This section finds the biaxial strain in the (010) plane giving Mg3B5C (Amm2) a strain normal to the plane of -0.20 %, within 0.04 %, using PET-OMAD-S calculations in UPET 0.3.1. The data set contains runs at -2.4, -1.2, +1.2 and +2.4 % and at no other settings.

Run 1: +2.4 %, result -0.41 %. Value so far: too low. Physically, a crystal that is stretched in a plane usually gets thinner across it. The search therefore moves to +1.2 %, with the result -0.20 %. The result matches -0.20 % within the tolerance. The search ends after two runs.